**Matching a prescribed effective electron mass within crystals that contain chlorine**

Calculations with PBE in FLEUR MaX-R8.1, carried out for one candidate at a time, are used to find which of 11 crystals that contain chlorine has an effective electron mass of 0.301 mₑ within 0.008 mₑ. The crystal structures were relaxed beforehand with r2SCAN. Each candidate's minimum direct gap has been determined in earlier calculations. The values are as follows.

| candidate | minimum direct gap (eV) |
|---|---|
| Rb2SnCl6 (Fm-3m) | 2.56 |
| NaCl (rock salt) | 5.21 |
| TlCl (rock salt) | 2.41 |
| BaClF (P4/nmm) | 5.43 |
| LiAuCl2 (R-3m) | 1.48 |
| KCl (rock salt) | 5.19 |
| LiCl (rock salt) | 6.46 |
| AlCdS2Cl (P2/m) | 1.56 |
| PbClF (P4/nmm) | 3.46 |
| LiCuCl2 (R-3m) | 2.12 |
| ScCdS2Cl (P2/m) | 1.21 |

The choice of candidates rests on a trend seen in earlier results for crystals that contain chlorine, where a larger minimum direct gap mostly comes with a larger effective electron mass.

The first candidate is LiCuCl2, with an effective electron mass of 0.384 mₑ. As the result exceeds the target, the next candidate has a smaller minimum direct gap. This is LiAuCl2, at 1.48 eV, which gives 0.355 mₑ. The value lies above the target. The search therefore moves to ScCdS2Cl, with a smaller minimum direct gap of 1.21 eV, and obtains 0.299 mₑ. The result matches the target of 0.301 mₑ within the tolerance, so this is the crystal that was looked for.